Runs with PET-OMAD-S in UPET are used to find a crystal with an entropy at 298 K of 42 J/(K·mol of atoms), within 1 J/(K·mol of atoms). There are 11 crystals that contain rhodium to choose from, and they are calculated one at a time.

Each candidate appears below with its known mean atomic mass.

\begin{tabular}{lr}
\hline
candidate & mean atomic mass (u) \\
\hline
BeRh (CsCl type) & 55.96 \\
BeAl2Rh3 (P-3m1) & 61.95 \\
ScRh (CsCl type) & 73.93 \\
Al3Co2Rh (P-3m1) & 50.29 \\
Cu3Rh (Cu3Au type) & 73.39 \\
Li2GaRh (F-43m) & 46.63 \\
Ag3Rh (Cu3Au type) & 106.63 \\
Pt3Rh (Cu3Au type) & 172.04 \\
LaRh2Si2 (I4/mmm) & 80.18 \\
Al3RhRu2 (P-3m1) & 64.33 \\
Au3Rh (Cu3Au type) & 173.45 \\
\hline
\end{tabular}

Among crystals that contain rhodium, a higher mean atomic mass mostly goes with a higher entropy at 298 K. The search uses this to pick candidates.

The search starts with BeAl2Rh3. The result is 25 J/(K·mol of atoms).

The target is higher than this. A higher mean atomic mass is needed. Pt3Rh, with 172.04 u, yields 37 J/(K·mol of atoms).

Too low a value calls for a higher mean atomic mass. The next candidate is Au3Rh, at 173.45 u. The result is 42 J/(K·mol of atoms).

The tolerance is met. The search ends after three runs.